The question for CaCdF4 (R-3m) is this: at which biaxial strain in the (10-10) plane does its minimum direct gap come to 4.423 eV, within 0.008 eV? Calculations with PBE in VASP will tell us. The calculations, however, can be carried out only at 0, +0.75, +1.5 and +2.25 %, so any answer has to come from among these settings.

The first run, at 0 %, gives 4.581 eV. The first run was made at one end of the range of settings, and its value came out too high. Only settings on one side of it are left to try, so we turn next to +0.75 %, which gives 4.527 eV. The straight line through the two most recent runs crosses the target at about +2.19 %. Taking the closest available setting, +2.25 %, we find 4.422 eV. This meets the target of 4.423 eV within the tolerance, which brings the search to an end.

The following table brings together the runs from the preceding discussion, arranged in the order in which they were done.

```
strain (%)  minimum direct gap (eV)
0                             4.581
0.75                          4.527
2.25                          4.422
```